The task is to find, among 13 crystals of space group P-6m2 that contain nitrogen, one whose elastic constant C44 equals 32.13 GPa to within 4.00 GPa. Candidates are calculated one after another with SevenNet-l3i5, using SevenNet 0.13.0.

For each candidate, the formation energy is already known from previous calculations:

\begin{tabular}{lr}
\hline
candidate & formation energy (eV/atom) \\
\hline
TaVN2 & -0.974 \\
TiNb2CN2 & -0.860 \\
TiPbN2 & -0.022 \\
Sc2ZnGeN4 & -0.682 \\
HfWN2 & -0.787 \\
CdAgN & 0.552 \\
TiNbN2 & -1.358 \\
ZrMoN2 & -0.969 \\
Ta2Nb3N5 & -1.144 \\
HfVN2 & -1.314 \\
TaW2N3 & -0.443 \\
HfTiN2 & -1.693 \\
Sc2NiGeN4 & -0.589 \\
\hline
\end{tabular}

For crystals of space group P-6m2 that contain nitrogen, earlier work suggests a general tendency: where the formation energy is higher, the elastic constant C44 is mostly lower. The search makes use of this. The search starts with CdAgN, which gives 11.70 GPa. Since the value is too low, the next candidate should have a lower formation energy. TiPbN2, with -0.022 eV/atom, gives 32.08 GPa. This crystal is therefore the one sought, and the search ends here.